# Finding the share of Zn replaced by Mg at which Zn6TeSe3S2 (Pm) reaches a given volume per atom

In this exercise, the share of Zn replaced by Mg is varied until the volume per atom of Zn6TeSe3S2 (Pm) equals 24.7 Å³ within 0.2 Å³. The values are calculated with r2SCAN using VASP 6.6.1. Calculations are available only at the following settings: 0, 16.7, 50, 83.3 and 100 %.

Starting at 16.7 %, we obtain 23.1 Å³. This value is too low. One run alone cannot show which way to go, so we next calculate at 83.3 %, with the result 25.4 Å³.

A linear estimate from the last two results places the target near 63 %. We therefore run at 50 %, the nearest setting available, and obtain 24.2 Å³. No available setting meets the target of 24.7 Å³. It lies between the results for the neighbouring settings 50 % and 83.3 %, but both fall outside the tolerance. The nearest result is that for 50 %, namely 24.2 Å³, and linear interpolation places the target at about 64 %.

The runs described above are collected in the following table, in the order in which they were carried out.

| share replaced (%) | volume per atom (Å³) |
|---|---|
| 16.7 | 23.1 |
| 83.3 | 25.4 |
| 50 | 24.2 |